Selecting films that contain antimony by their ionisation energy

Among 9 films that contain antimony, we searched for one with an ionisation energy of 4.994 eV to within 0.040 eV. Each candidate was calculated in turn with PBEsol as implemented in GPAW 26.7.0.

The band gap of each candidate is known from earlier calculations and is listed below.

| candidate | crystal structure | film | band gap (eV) |
|---|---|---|---|
| ZnSb(010) | Pbca | 11.5 Å | 0.34 |
| SrCdSbF(100) | P4/nmm | 8.9 Å | 0.54 |
| NaSnSb(10-10) | P6_3mc | 3.7 Å | 0.53 |
| Ga4SbAs3(010) | Cm | 4.1 Å | 1.60 |
| AlGaSbP(11-20) | R3m | 8.2 Å | 0.88 |
| Al3SbAs2(11-20) | P3m1 | 4.1 Å | 1.69 |
| Al5Sb3P2(11-20) | – | 11 Å, P at the surface | 1.31 |
| SrCd2SbP(11-20) | P3m1 | 4.5 Å | 1.09 |
| AlIn2SbAs2(11-20) | P3m1 | 4.3 Å | 1.48 |

In earlier results for films that contain antimony, crystals whose band gap is larger mostly have a higher ionisation energy. We rely on this trend when selecting candidates.

The first candidate was Al3SbAs2(11-20), with an ionisation energy of 5.482 eV.

To lower the result, the next candidate needed a smaller band gap. Al5Sb3P2(11-20), with 1.31 eV, gave 5.390 eV.

With the result above the target, we turned to SrCd2SbP(11-20), whose band gap of 1.09 eV is smaller. It yielded 4.423 eV.

After three runs, no candidate met the search criterion. The values obtained, together with the selection rule, place the band gap of the sought crystal between 1.09 eV and 1.31 eV. No remaining untested crystal has a band gap in that range. The nearest value, 5.390 eV, was obtained for Al5Sb3P2(11-20).